## Searching crystals that contain fluorine for a wanted value of effective hole mass

We searched among 8 crystals that contain fluorine for one with an effective hole mass of 1.20 mₑ, within 0.10 mₑ, calculating the effective hole mass of one candidate at a time with rVV10 in the unnamed code.

The band gap of each candidate was already known from earlier calculations and is listed below.

\begin{tabular}{lrr}
\hline
candidate & structure & band gap (eV) \\
\hline
Pb4NClF4 & Cm & 1.8 \\
GeSnPb2F8 & P4mm & 3.4 \\
InF & rock salt & 1.0 \\
TlF & rock salt & 1.9 \\
Sn4NClF4 & Cm & 1.7 \\
PH2SeC8F3 & P-1 & 1.3 \\
BiTeF & P6\_3mc & 0.9 \\
ZnH10C10N2F4 & P2\_1/c & 2.6 \\
\hline
\end{tabular}

Earlier data on crystals that contain fluorine showed a larger band gap mostly paired with a larger effective hole mass. The next candidate was chosen with this in mind.

For the first candidate, InF, the calculation gave 0.26 mₑ. The last value fell short of the target, so Pb4NClF4, with its larger band gap of 1.8 eV, was calculated next, giving 3.30 mₑ. Drawing a straight line through the last two results, we estimated that the target lay at a band gap of about 1.2 eV. The closest remaining candidate was PH2SeC8F3 (1.3 eV), which gave 2.33 mₑ. The search was closed after three runs. Based on what had been computed and on the rule that steered the choice of candidates, a band gap between 1.0 eV and 1.3 eV was expected for the wanted crystal. No untried candidate fell between those bounds. The result nearest to the goal was 0.26 mₑ, obtained for InF.